The task is to find the biaxial strain in the (10-10) plane that gives Si4Ge (R3m) a density of 2.98 g/cm³ within 0.01 g/cm³. Each run is a PBEsol calculation in SIESTA. Calculations can only be done at -1, 0, +1 and +2 %.

At 0 %, the first calculation gives 2.94 g/cm³. So far the value is too low. The next setting follows from the fact that stretching a crystal usually lowers its density, which points to -1 %. Its result is 2.99 g/cm³. The value is acceptably close to 2.98 g/cm³, so no further runs are needed. Between the calculated points, 2.98 g/cm³ would be hit at about -0.80 %.